This memo tracks a search over 10 crystals that contain magnesium. Target volume per atom: 11.71 Å³, within 0.50 Å³. Runs use MACE-MPA-0 in MACE, one crystal at a time. The search starts from the known mean atomic mass of each crystal, listed here.

```
candidate	structure	mean atomic mass (u)
CaMgCuO3	Imm2	29.32
Mg4SiPbO8	F-43m	32.89
Mg6ZnS7	R-3m	31.12
Mg4SiSnO8	C2/m	26.57
MgZnSi2N4	P2_1	25.24
Mg2Zn3CdTe6	P3m1	93.56
Mg2ZnCdCu2O6	Cm	37.46
MgZn5Se6	P3m1	68.75
LiMg2Zn	Heusler	30.23
Mg4ZnO5	Immm	24.26
```

In earlier results for crystals that contain magnesium, mean atomic mass and volume per atom mostly rise together. A higher mean atomic mass points to a larger volume per atom. The next candidate is picked on that basis.

Start: MgZn5Se6, with a volume per atom of 24.32 Å³.

Too high. Next is a crystal with a lower mean atomic mass: LiMg2Zn, at 30.23 u. It gives 18.02 Å³.

Too high, so we look for a lower mean atomic mass. Mg4ZnO5 has 24.26 u. It gives 9.75 Å³.

A linear estimate puts the target at about 25.67 u in mean atomic mass. The nearest candidate left is MgZnSi2N4, with 25.24 u. Result: 10.75 Å³.

Too low. Next is a crystal with a higher mean atomic mass: CaMgCuO3, at 29.32 u. It gives 11.63 Å³.

The target was 11.71 Å³. This crystal meets it, so the search stops.